Among 11 crystals that contain gallium, we are looking for one with a band gap of 0.7 eV, within 0.1 eV. We compute the band gap for one crystal after another, using PBE in ABINIT 10.8.3. We took the structures as relaxed with PBEsol and did not relax them again.

The table below gives the mean atomic mass of each candidate, which we know in advance.

```
candidate    structure  mean atomic mass (u)
AlGa2InAs4         R3m                 72.62
AlGaInAs3         P3m1                 72.72
Ga2O3             R-3c                 37.49
Ti2GaSeS2           C2                 51.42
GaInSe3       P6_3/mmc                 84.29
ScAlGa2P4   I2_12_12_1                 41.91
AlGaBi2           P3m1                128.67
GaAgO2        P6_3/mmc                 52.40
NbGaC2          P6_3mc                 46.66
Sc3GaN4           Cmmm                 32.58
Y2GaInN4           R3m                 52.30
```

For crystals that contain gallium, earlier results suggest that a higher mean atomic mass mostly goes with a smaller band gap. That tells us which candidate to try.

Our first choice is AlGaInAs3, and we get 0.2 eV. As the result falls short of the target, Y2GaInN4, with a lower mean atomic mass of 52.30 u, is calculated next and gives 1.1 eV. Linearly, the last two results point to a mean atomic mass near 61.38 u. The closest candidate still open is GaAgO2 at 52.40 u, which gives 0.8 eV. That matches the target of 0.7 eV, and we can stop after three runs.